Finding the biaxial strain in the (001) plane that gives Co2NiRuSi8 (Cmmm) a target mean nearest-neighbour distance

For Co2NiRuSi8 (Cmmm), we look for the biaxial strain in the (001) plane that gives a mean nearest-neighbour distance of 2.3268 Å within 0.0010 Å, using PBEsol calculations in GPAW. Runs are possible only at -2, -1, 0, +1 and +2 %, and the search therefore stays within this set.

We start at 0 % and obtain 2.3170 Å.

The current value is too low. Since stretching a crystal usually moves its atoms apart, the search moves to +1 %, which gives 2.3240 Å.

Not far enough yet. The next run goes on to +2 % and returns 2.3310 Å.

No setting meets the tolerance. The results for +1 % and +2 %, which are neighbours, bracket the target of 2.3268 Å. We report +1 %, with 2.3240 Å, as the closest, and linear interpolation places the target near +1.4 %.